Picking one of the crystals with the rock-salt structure by its lattice parameter a

Out of 12 crystals with the rock-salt structure, which has a lattice parameter a of 6.403 Å, within 0.080 Å? I computed candidates one after another with PBEsol+D4 in VASP. The mean atomic mass is already known for each candidate:

| candidate | mean atomic mass (u) |
|---|---|
| ZrB | 51.0 |
| ZrC | 51.6 |
| PbSe | 143.1 |
| KCl | 37.3 |
| NaI | 74.9 |
| AgCl | 71.7 |
| HfC | 95.3 |
| TiC | 29.9 |
| YSb | 105.3 |
| InAs | 94.9 |
| LaTe | 133.3 |
| AlN | 20.5 |

The choice uses a trend from earlier results for crystals with the rock-salt structure: where the mean atomic mass is higher, the lattice parameter a is mostly larger too.

I started with HfC. Its lattice parameter a comes out as 4.592 Å. As the value fell short of the target, LaTe, whose mean atomic mass is higher at 133.3 u, was calculated next and gave 6.350 Å. It matches 6.403 Å, which ends the search after two runs.